Runs with LDA in VASP were carried out on Sr3P2O8 (R-3m) to find the biaxial strain in the (0001) plane that gives a static permittivity of 20.18, within 0.30. For this question, results can be obtained at -0.8, 0, +0.8 and +1.6 % only.

A first run was made at +1.6 %, giving 22.53.
As the value from the first run, made at the edge of the available settings, was too high, only settings on one side are left to be considered. The run with 0 % gives 18.51.
A linear estimate from the last two runs places the target near +0.66 %. The closest available setting is +0.8 %, where 20.33 was obtained.
As the target is reached within the tolerance, the search is stopped. Three runs were made in all.